Calculations with r2SCAN in VASP 6.6.1 are used to find, among 8 crystals of four elements, a crystal whose minimum direct gap equals 0.68 eV to within 0.08 eV. Only one candidate is calculated at a time. The structures used here were obtained from a previous relaxation with PBE. The mean atomic mass of each candidate is already known and is listed in the following table.

```
candidate           mean atomic mass (u)
MgCdPb2O6 (R3)                        65
LaYSc2O6 (P4/mmm)                     41
K2SnI3Br3 (Fmm2)                      91
ScNbPb2O6 (Pmm2)                      65
ZrSnPb2O6 (Pmm2)                      72
AlInSbAs (Pmm2)                       85
ZrSi2GeO8 (P2/m)                      29
SrLi3AlTe4 (P-43m)                    72
```

In earlier results for crystals of four elements, the mean atomic mass and the minimum direct gap mostly change in opposite directions. This relation, limited to crystals of four elements, served as a guide in the search. The first candidate is ZrSi2GeO8, for which a minimum direct gap of 1.97 eV is obtained. This result is too high, so a crystal with a higher mean atomic mass is taken next: MgCdPb2O6, with a mean atomic mass of 65 u. It gives 0.76 eV. As this value lies within the tolerance of the target, the search among the crystals was concluded with this candidate.